For AlGa (Aem2), the mean nearest-neighbour distance should reach 2.5361 Å, give or take 0.0030 Å. The setting varied is the share of Al replaced by Zn, and each run uses PBE in VASP 6.6.1. Runs are available only at the following settings: 0, 25, 50, 75 and 100 %.

A first run at 25 % yields 2.5237 Å. That is too low. One run does not show which way to go, so a second run follows at 0 %. It gives 2.5347 Å. That falls within the tolerance, which completes the search in two runs.